The target is an effective electron mass of 0.52 mₑ for WMoSe4 (P-6m2), within 0.01 mₑ. The setting to vary is the biaxial strain in the (0001) plane. Each run uses PBE+D3(BJ) in GPAW. Runs are possible only at -1.6, -0.8, 0, +0.8 and +1.6 %.

The calculation at 0 % comes first. It gives 0.49 mₑ. The result is too low. To find which way to go, the next run is at +1.6 %. It gives 0.55 mₑ.

The last two runs give a straight line. It reaches the target at about +0.80 %. We run at +0.8 %, the nearest setting, and get 0.52 mₑ. That is close enough. The search took three runs.